The aim is to find, among 9 crystals that contain tantalum, a crystal with a shear modulus of 67.89 GPa, to within 4.00 GPa. Each candidate is calculated in turn with PET-OMAD-S in UPET 0.3.1. I start from the formation energies of the candidates, which earlier calculations provide:

| candidate | formation energy (eV/atom) |
|---|---|
| HfTa3C4 (I4/mmm) | −0.797 |
| TiTa2NbC4 (I-4m2) | −0.782 |
| TaAl7CuW2 (Cm) | −0.158 |
| Ta3NbRu4Sb4 (P-43m) | −0.368 |
| Ti3Ta3Cu2Ru4 (P-3m1) | −0.325 |
| Ta4BC (P4/nbm) | −0.382 |
| Ta3WMo2 (Amm2) | −0.077 |
| TaW3Mo2B2P2 (Pm) | −0.356 |
| Ta2Nb3P5 (R-3m) | −0.626 |

I rely on a trend from earlier results for crystals that contain tantalum: those whose formation energy is higher mostly have a shear modulus that is lower.

The search begins with Ta4BC, with a shear modulus of 146.22 GPa.

Too high. I pick Ta3WMo2, with a higher formation energy of −0.077 eV/atom, and get 65.81 GPa.

It matches the target of 67.89 GPa, and I stop after two runs.